**Finding the share of Si replaced by Ge for a target volume per atom in RuSi (P2_13)**

We look for the share of Si replaced by Ge at which RuSi (P2_13) has a volume per atom of 14.188 Å³. A deviation of up to 0.100 Å³ is accepted. The calculations use MACE-MPA-0 in MACE 0.3.16. Runs can be carried out at 0, 25, 50, 87.5 and 100 % and at no other settings.

The first run is at 0 %. It gives 13.159 Å³. The first run was made at a setting at one end of the range, and its value was too low, so only settings on one side remain. The next run therefore uses 25 %, which gives 13.559 Å³. A linear estimate from the last two runs puts the target near 64 %. The closest setting that can be used is 50 %. The run there gives 13.943 Å³. The last step went the right way but not far enough. The next run is at 87.5 %, further on. It gives 14.457 Å³. Settings 50 % and 87.5 % sit next to each other in the range. Their results bracket the target of 14.188 Å³. Yet both are outside the tolerance. We report 50 % as the closest, with 13.943 Å³. A linear estimate between them gives about 68 %.